Calculations with SevenNet-l3i5, performed in SevenNet 0.13.0, are used to find the strain along [010] under uniaxial stress at which FePd2Pt (Pmmm) has a density of 13.19 g/cm³, allowing a deviation of 0.01 g/cm³. Calculations are available only at the settings -1.6, -0.8, 0, +0.8 and +1.6 %.

A first calculation at +1.6 % gives a value of 13.06 g/cm³. It is established that stretching a crystal usually lowers its density. Since the value so far is too low, the search moved to 0 %, where the calculation gave 13.15 g/cm³. From the last two runs, a linear estimate puts the target at roughly −0.71 %. At −0.8 %, the nearest setting available, the result is 13.19 g/cm³. That result is within the tolerance, and the search is complete after three runs.